The goal is to find the strain along [001] under uniaxial stress that brings the basal-plane Drude plasma energy of WSi2 (I4/mmm) to 2.649 eV, with a tolerance of 0.009 eV. Each run is a PBEsol calculation in the unnamed plane-wave code. The available runs cover -1.5, 0, +1.5 and +3 %, and no other settings.

The first run, at 0 %, gives 2.611 eV. That is too low. One run does not show which way to go, so the second run is at -1.5 %. It gives 2.594 eV. Fitting a straight line through the last two runs gives about +3.4 % for the target. The next run is therefore at +3 %, the nearest available setting, and gives 2.768 eV. One of the runs at 0 % and +3 % is above the target and the other below, so we go to +1.5 % in between. The result is 2.648 eV. That is close enough: +1.5 % gives 2.648 eV, within the tolerance. The search is finished after four runs.